**The density of HfTiO4 (I-4m2) as a function of pressure: work so far**

Using vdW-DF-cx in SIESTA 5.4.2, we search for the pressure that brings the density of HfTiO4 (I-4m2) to 6.49 g/cm³, accepting any result within 0.03 g/cm³. The available settings are 0, 5, 10 and 20 GPa, and any answer must come from this list.

The first run, at 0 GPa, gives 6.33 g/cm³. Our current value was too low. Physics helps here: pressure raises the density. That fixes the side of the next setting, 10 GPa, and the run there gave 6.66 g/cm³.

From a linear estimate through the last two points, the target lies near 4.8 GPa. We ran the closest available setting, 5 GPa, and obtained 6.49 g/cm³. The value is within the tolerance, and we stopped the search at this point, after three runs in total.